**Candidates from crystals of space group I-4m2 with a prescribed shear modulus**

The aim of this search is to identify, among 9 crystals of space group I-4m2, one whose shear modulus equals 29.38 GPa to within 2.00 GPa. Each candidate was calculated individually with MACE 0.3.16 at the MACE-MPA-0 level.

For reference, the values of volume per atom obtained in earlier calculations are summarised below for all candidates.

```
candidate   volume per atom (Å³)
RbMg2AsSe                   32.6
HfNbGe2O8                   11.7
TiMoN                       12.2
Ga3Sb2P                     26.5
BaFeCoAs2                   19.8
ErFeNiSi2                   14.8
ZrHfTiSiO8                  11.9
Sc5Al2N7                    13.4
AlIn2AsP2                   25.3
```

The choice of the next candidate draws on earlier results for crystals of space group I-4m2, in which a larger volume per atom was mostly accompanied by a lower shear modulus.

The first candidate is RbMg2AsSe, for which the shear modulus comes out at 6.31 GPa. The value lies below the target. The next candidate, Ga3Sb2P, has a smaller volume per atom of 26.5 Å³ and yields 29.26 GPa. The search thus ends with this crystal, whose value agrees with the target of 29.38 GPa within the tolerance.